Finding the pressure that gives NiAgAsCl (R3m) a target lattice parameter a

The target is a lattice parameter a of 3.09 Å for NiAgAsCl (R3m), with a tolerance of 0.01 Å. We vary the pressure and compute each setting with PET-OMAD-S in UPET 0.3.1. The setup permits runs at 0, 5, 10 and 20 GPa. No intermediate or further settings enter the calculation.

The first run, at 0 GPa, gives 3.24 Å. The current value is too high. Since pressure usually shortens the lattice parameters, the search moves to 10 GPa, which gives 3.09 Å. The result meets the target of 3.09 Å within the tolerance, so the search stops here.